## Screening films with (11-20) faces for a target ionisation energy

Which of 15 films with (11-20) faces has an ionisation energy of 5.36 eV within 0.04 eV? The ionisation energy is calculated with PBEsol in PySCF, one candidate at a time. The table lists the band gap of each candidate from previous calculations.

\begin{tabular}{lrrr}
\hline
candidate & crystal structure & film & band gap (eV) \\
\hline
SnPbTeS(11-20) & R3m & 4.3 Å & 1.13 \\
InAuTe2(11-20) & P3m1 & 4.5 Å & 1.41 \\
CdSnSb2(11-20) & P3m1 & 4.6 Å & 0.94 \\
AgInTe2(11-20) & P3m1 & 4.6 Å & 1.68 \\
Cd5Te4Se(11-20) & R3m & 4.5 Å & 2.11 \\
GeSnTeS(11-20) & R3m & 4.2 Å & 0.98 \\
AlBAs2(11-20) & R3m & 5.5 Å & 0.36 \\
In2SbAs(11-20) & R3m & 8.9 Å & 0.73 \\
AlGaPN(11-20) & P3m1 & 6.9 Å & 1.50 \\
Al2CS(11-20) & R3m & 6.9 Å & 1.05 \\
SiGe2Pb(11-20) & R3m & 4.2 Å & 0.35 \\
AlB2Sb2As(11-20) & P3m1 & 3.8 Å & 1.02 \\
Cd2SeS(11-20) & P3m1 & 10.5 Å & 1.52 \\
Ge2TeS(11-20) & R3m & 4.0 Å & 0.91 \\
Ge2SnSe2S(11-20) & P3m1 & 5.9 Å & 0.45 \\
\hline
\end{tabular}

Since earlier results for films with (11-20) faces show that a larger band gap mostly goes with a higher ionisation energy, the choice follows this trend.

1. For the first candidate, SnPbTeS(11-20), the ionisation energy is 4.63 eV.
2. This is too low, so a crystal with a larger band gap follows: AgInTe2(11-20) (1.68 eV), which gives 5.34 eV.

This result is within tolerance of the target, so this is the crystal sought.